Which of 12 crystals of two elements has an elastic constant C11 of 138.4 GPa, within 5.0 GPa? We calculate the elastic constant C11 for one candidate at a time, with PBE+D3(BJ) in CP2K 2026.2. Earlier calculations supply one number per candidate: its mean nearest-neighbour distance. The table gives these numbers.

| candidate | mean nearest-neighbour distance (Å) |
|---|---|
| Li3Ag (P6_3/mmc) | 2.75 |
| Tl2Te5 (I4/m) | 2.95 |
| Bi2Te3 (R-3m) | 3.12 |
| SnAs (rock salt) | 2.88 |
| Ba3Si (P6_3/mcm) | 3.22 |
| SrGa3 (Cu3Au type) | 3.16 |
| In2Te5 (I4/m) | 2.88 |
| CdS (wurtzite) | 2.55 |
| InBi (zinc blende) | 2.94 |
| Al3Sb (I4/mmm) | 2.93 |
| AgS (zinc blende) | 2.44 |
| SnO2 (rutile) | 2.09 |

The choice follows a trend seen in earlier results for crystals of two elements. In these crystals, the elastic constant C11 mostly falls as the mean nearest-neighbour distance rises. A larger mean nearest-neighbour distance usually means a lower elastic constant C11.

First up is Al3Sb, with an elastic constant C11 of 65.0 GPa. The result is below the target. We turn to a crystal with a smaller mean nearest-neighbour distance: AgS, at 2.44 Å. Its result is 67.5 GPa. To bring the value up, we need a smaller mean nearest-neighbour distance. SnO2 has 2.09 Å and gives 191.4 GPa. The search ends here without a match. Going by the results so far and the rule behind the search, the wanted crystal should have a mean nearest-neighbour distance between 2.09 Å and 2.44 Å. None of the untried candidates falls in that range. The closest result came from SnO2, at 191.4 GPa.